# Selection of a crystal with a chosen ionisation energy from films that contain oxygen

Among 10 films that contain oxygen, one is sought whose ionisation energy equals 4.14 eV to within 0.06 eV. Candidates are calculated one by one with r2SCAN in the unnamed code.

The band gap of each candidate is known from earlier calculations and is listed below.

| candidate | crystal structure | film | band gap (eV) |
|---|---|---|---|
| ThZrTiO6(010) | Cm | 7.8 Å | 3.70 |
| RbReO4(001) | I4_1/a | 16.2 Å | 4.72 |
| SnO2(101) | rutile | 8.0 Å | 1.28 |
| SiO2(10-11) | – | 14 Å, O at the surface | 2.83 |
| Si6SeO11(10-11) | – | 14 Å, Se at the surface | 1.71 |
| AmRbO2F2(11-20) | R-3m | 4.2 Å | 0.87 |
| GaHO2(010) | Pnma | 5.9 Å | 3.60 |
| Si6SO11(10-11) | – | 14 Å, S at the surface | 1.62 |
| SrSnO3(001) | Pnma | 11.4 Å | 1.92 |
| Li3AlGa2O6(010) | Cm | 9.2 Å | 2.48 |

Among films that contain oxygen, a larger band gap has mostly gone with a higher ionisation energy in earlier results. The choice of candidates follows this.

The first candidate is RbReO4(001). Its ionisation energy comes out as 7.85 eV. The value lies above the target. Next comes AmRbO2F2(11-20), which has a smaller band gap, namely 0.87 eV, and gives 4.11 eV. This crystal fulfils the condition. The search ends after two runs.